Take Ta2Nb2VC5 (R3m). Which biaxial strain in the (0001) plane gives it a density of 10.454 g/cm³, to within 0.010 g/cm³? We'll find out by running PBEsol in VASP. Runs are possible at -0.75, 0, +0.75 and +1.5 %. That's the full list.

Start with +0.75 %. It comes out at 10.261 g/cm³. Our value is too low. Because stretching a crystal usually lowers its density, the next step is -0.75 %. It gives 10.450 g/cm³. So the answer is -0.75 %, with 10.450 g/cm³. We needed two runs to get there.